# Selecting a crystal by Debye temperature among crystals of space group P4mm

Which of 12 crystals of space group P4mm has a Debye temperature of 356.7 K, within 10.0 K? The Debye temperature is calculated with PET-OMat-S in UPET 0.3.1, one candidate at a time. Earlier calculations give the mean nearest-neighbour distance for each candidate, as listed below.

| candidate | mean nearest-neighbour distance (Å) |
|---|---|
| MnFeNiPt | 2.56 |
| Fe6Co6NiPt | 2.45 |
| Al3NiCuIr | 2.55 |
| AlCuIrRu | 2.57 |
| Al2CuPt | 2.60 |
| Zr2Ti2CuAg | 2.81 |
| Mg2Fe3Co3C2 | 2.04 |
| WMoSi2Ge2 | 2.64 |
| CoPtSi2 | 2.36 |
| CsLu2AsC | 2.68 |
| Ti2TaWN2 | 2.19 |
| Cs2KLiCl4 | 2.88 |

For crystals of space group P4mm, earlier results indicate that the Debye temperature is mostly lower where the mean nearest-neighbour distance is larger, which informs the choice of candidate.

The first candidate is CoPtSi2, with a Debye temperature of 369.6 K. Too high. Next comes Fe6Co6NiPt, whose mean nearest-neighbour distance is larger at 2.45 Å, and it gives 377.0 K. With Fe6Co6NiPt, the result moved away from the target, against expectation from mean nearest-neighbour distance. Other factors play a part, and the search goes on. Al3NiCuIr follows, as its mean nearest-neighbour distance of 2.55 Å is larger and the last result was too high. The result is 425.9 K. Contrary to the rule of thumb, the value for Al3NiCuIr is further from the target, so more than mean nearest-neighbour distance matters. The search proceeds. Since the result is too high, CsLu2AsC is chosen for its larger mean nearest-neighbour distance (2.68 Å). It gives 164.5 K. From a linear estimate through the last two results, the target lies near a mean nearest-neighbour distance of 2.58 Å. The closest remaining candidate is AlCuIrRu, at 2.57 Å, giving 361.3 K. The search is complete, since this crystal's result is within the tolerance.